Here is the question. At which strain along [100] under uniaxial stress does the minimum direct gap of Si2GeSnO8 (Cmm2) reach 2.418 eV, within 0.010 eV? We answer it with PBEsol calculations in ABINIT. There are runs at 0, +1.2, +2.4 and +3.6 %. Those are the only settings we can use.

The first run is at +1.2 %. It gives 2.345 eV. We are below the target. To learn which way to move, we run at +3.6 %. The result is 2.203 eV. Use the last two points for a linear estimate. That gives about 0.0 %. The available setting nearest to it is 0 %, with 2.417 eV. That result falls inside the tolerance. The search ends here, with three runs in total.